Among 14 crystals of space group C222, one with an effective electron mass of 0.39 mₑ (tolerance 0.05 mₑ) is sought. Each candidate is calculated separately, PBE in Quantum ESPRESSO 7.5. Known band gaps of the candidates, from earlier calculations:

| candidate | band gap (eV) |
|---|---|
| Sn2CO6 | 1.6 |
| ZrTi3O8 | 2.3 |
| ZrHf2O6 | 4.5 |
| Si2SnO6 | 3.2 |
| TiC2O6 | 2.7 |
| Al4Ga2As4PN | 0.3 |
| AlGa2In2N5 | 0.7 |
| Al4Ga2SbAs4P | 1.0 |
| ZrGe3O8 | 2.3 |
| Cd6TeSeS4 | 0.6 |
| MgZn3Cd2O6 | 0.5 |
| HfTi2O6 | 3.7 |
| Zn6Te4SeS | 1.0 |
| ZrHf3O8 | 4.3 |

The choice of candidates follows a trend seen earlier for crystals of space group C222. Those with a larger band gap mostly have a larger effective electron mass.

1. The search starts at Al4Ga2As4PN, which gives an effective electron mass of 0.07 mₑ.
2. Below target. Next is Al4Ga2SbAs4P, with a larger band gap of 1.0 eV: 0.10 mₑ.
3. Too low, so a crystal with a larger band gap is next: Sn2CO6 (band gap 1.6 eV). It gives 0.41 mₑ.

This crystal meets the target within the tolerance. The search stops here.